A target elastic constant C11 sought within crystals of space group P-6m2

Which of 11 crystals of space group P-6m2 has an elastic constant C11 of 139 GPa, to within 8 GPa? Candidates are calculated one after another with MACE-MPA-0 in MACE 0.3.16.

Earlier calculations provide the volume per atom for every candidate, as given in the following table.

| candidate | volume per atom (Å³) |
|---|---|
| Sc2ZnSiO6 | 11.456 |
| AlGaIn2O4 | 12.967 |
| Ga2CO | 12.314 |
| Fe2SiGe | 13.519 |
| TaAlMoC | 13.839 |
| V3Fe3Sn2 | 14.808 |
| Ba2Zr2Te3Se3 | 32.323 |
| Al2GaInO6 | 11.221 |
| LuY3Zr4Hf8 | 24.531 |
| Ag3Pd3Sn2 | 17.816 |
| TiCo4W | 12.272 |

Among crystals of space group P-6m2, earlier results indicate that a larger volume per atom mostly goes with a lower elastic constant C11. The choice of candidates follows this trend.

The first candidate is TaAlMoC, whose elastic constant C11 comes out as 342 GPa.

With the value too high, Ba2Zr2Te3Se3 is chosen next for its larger volume per atom of 32.323 Å³. The calculation returns 57 GPa.

From the last two results, a linear estimate suggests a volume per atom of about 27.005 Å³. The nearest candidate still available is LuY3Zr4Hf8, with a volume per atom of 24.531 Å³. It returns 138 GPa.

This crystal therefore meets the target of 139 GPa within the tolerance and is the one sought.